### Films that contain zinc with a given band gap

The search seeks, among 12 films that contain zinc, one with a band gap of 3.421 eV to within 0.100 eV, calculating each candidate in turn with PBE in GPAW 26.7.0. For each candidate, the mean nearest-neighbour distance from earlier calculations is as follows.

```
candidate,crystal structure,film,mean nearest-neighbour distance (Å)
Zn3Se2S(10-10),P6_3mc,6.9 Å,2.36
ZnIn2Se4(101),I-42m,5.2 Å,2.55
MnZn(110),CsCl type,4.2 Å,2.63
Zn2TeS(11-20),R3m,4.1 Å,2.36
Zn3CdHg2Se6(010),Cm,6.3 Å,2.48
ZnCu(110),CsCl type,12.5 Å,2.57
KZn2Ga2(100),P4/nmm,6.7 Å,2.75
ZnCd2S3(11-20),P3m1,8.1 Å,2.41
ZnSe(110),zinc blende,4.1 Å,2.40
ZnCl2(110),I-42d,6.2 Å,2.20
Mg2ZnO3(001),Immm,13.6 Å,2.08
ZnF2(110),rutile,6.8 Å,1.99
```

For films that contain zinc, earlier results indicate that the band gap mostly falls as the mean nearest-neighbour distance rises: a larger mean nearest-neighbour distance usually means a smaller band gap. This informs the selection.

1. Starting with Zn3Se2S(10-10), the result is 1.880 eV.
2. To raise the result, Mg2ZnO3(001), with a smaller mean nearest-neighbour distance of 2.08 Å, is calculated next: 1.443 eV.
3. Mg2ZnO3(001) moves the result away from the target, so more than mean nearest-neighbour distance matters. Since the value is too low, ZnF2(110) follows, with its smaller mean nearest-neighbour distance of 1.99 Å. The result is 3.373 eV.

This crystal is therefore the one sought, and the search ends.